Among 8 crystals of space group R-3, we seek a longitudinal speed of sound of 7.16 km/s, allowing a deviation of 0.20 km/s. Calculations with PBE in CP2K 2026.2 proceed one candidate at a time.

For each candidate, the mean nearest-neighbour distance is already known from previous calculations. The table collects these values.

```
candidate  mean nearest-neighbour distance (Å)
Ge                                       2.521
Li6MoO6                                  1.934
SiSn3O8                                  1.930
Al2O3                                    1.865
SnPb6Te7                                 3.256
MgTiO3                                   1.916
SnPb6Se7                                 3.079
Lu2O3                                    2.193
```

The choice of the next candidate follows a trend seen in earlier results for crystals of space group R-3: a larger mean nearest-neighbour distance mostly comes with a lower longitudinal speed of sound.

1. For SnPb6Te7, our first candidate, the calculation yields 3.08 km/s.
2. The value lies below the target. We therefore choose Lu2O3, with a smaller mean nearest-neighbour distance of 2.193 Å, and obtain 4.99 km/s.
3. This result is too low, so we turn to a crystal with a smaller mean nearest-neighbour distance: Al2O3, whose mean nearest-neighbour distance is 1.865 Å. It gives 9.83 km/s.
4. From a linear estimate through the last two points, the target requires a mean nearest-neighbour distance near 2.046 Å. The nearest remaining candidate is Li6MoO6, at 1.934 Å, which gives 7.07 km/s.

With this crystal the search reaches its goal. It takes four runs in all.